# Adjusting the pressure to reach a set mean nearest-neighbour distance in Sc2AlGaO6 (R3)

We sought the pressure at which the mean nearest-neighbour distance of Sc2AlGaO6 (R3) reaches 1.9379 Å to within 0.0010 Å, using SevenNet-l3i5 calculations in SevenNet. Runs are available at 0, 2.5, 5, 7.5 and 10 GPa and at no other settings.

An initial calculation at 2.5 GPa returned 1.9485 Å. The value obtained so far was too high. Since pressure usually brings the atoms closer together, the next run used 7.5 GPa, which gave 1.9348 Å. With the target bracketed by the runs at 2.5 GPa and 7.5 GPa, the next point was taken at 5 GPa, giving 1.9416 Å. No setting met the tolerance. The target of 1.9379 Å lies between the results for 5 GPa and 7.5 GPa, which are neighbouring settings, but neither result is close enough. The nearer of the two is 7.5 GPa, with 1.9348 Å, and linear interpolation between them places the target at about 6.4 GPa.

The table below lists all runs described above in the order in which they were carried out.

```
pressure (GPa)  mean nearest-neighbour distance (Å)
2.5                                          1.9485
7.5                                          1.9348
5                                            1.9416
```